I looked for the biaxial strain in the (001) plane at which ZnCdSeS (Pmm2) has a volume per atom of 23.75 Å³, allowing 0.03 Å³ either way, and used r2SCAN in the unnamed code for every run. Runs can be done at -3, -2, -1 and 0 % and at no other setting.

The search began at 0 %, with a result of 23.93 Å³.

The current value is too high. Stretching a crystal usually gives it more volume, so I chose -1 % as the next setting. It gave 23.75 Å³. Since this lies within the tolerance, no further runs were needed. The search took two runs in total.